Finding the pressure that gives Na (bcc) a chosen Fermi velocity

At what pressure does Na (bcc) reach a Fermi velocity of 11.326 ×10⁵ m/s, to within 0.030 ×10⁵ m/s? Calculations with PW91 in SIESTA answer this. The set of possible runs is fixed: 0, 2, 4 and 6 GPa.

The first run, at 4 GPa, gives 11.743 ×10⁵ m/s. That is too high, and a single run does not show which way to go, so a second run is made at 2 GPa. It gives 11.561 ×10⁵ m/s.

From a straight line through the last two runs, the target should lie near -0.6 GPa. A run at 0 GPa, the nearest setting on offer, gives 11.344 ×10⁵ m/s. That is close enough to the target of 11.326 ×10⁵ m/s, and the search stops after three runs.